### Finding the biaxial strain in the (001) plane that gives V2H (C2/m) a chosen in-plane stress

Which biaxial strain in the (001) plane yields an in-plane stress of -3.184 GPa (within 0.700 GPa) for V2H (C2/m)? We answer with PET-MAD-S 1.6 calculations in UPET 0.3.1. The set of possible settings consists of -3, -1.5, +1.5 and +3 % and nothing in between.

The first run, at +3 %, gives 6.263 GPa. We know that more stretching needs more tensile stress. With the current value too high, this points to +1.5 %, which yields 3.142 GPa. Through the last two results, a straight line hits the target near -1.5 %. At -1.5 %, the nearest setting we can use, we get -3.351 GPa. That is close enough to the target -3.184 GPa, and the search ends. It takes three runs in total.